Search over biaxial strain in the (100) plane for a target density in TaP (I4_1md)

The question is at which biaxial strain in the (100) plane the density of TaP (I4_1md) reaches 11.36 g/cm³, within 0.04 g/cm³. Calculations with PBEsol in VASP answer it. Runs are available only at -3, -1.5, 0, +1.5 and +3 %.

Starting at -3 %, the calculation gives 11.76 g/cm³. So far the result is too high. Because stretching a crystal usually lowers its density, the search moved to -1.5 %. That run gave 11.57 g/cm³. A straight line through the last two runs reaches the target at about +0.2 %. The nearest available setting is 0 %. It gives 11.37 g/cm³. The target of 11.36 g/cm³ is reached within the tolerance. The search ends here after three runs.

The table below lists all runs described above, in the order in which they were made.

| strain (%) | density (g/cm³) |
|---|---|
| -3 | 11.76 |
| -1.5 | 11.57 |
| 0 | 11.37 |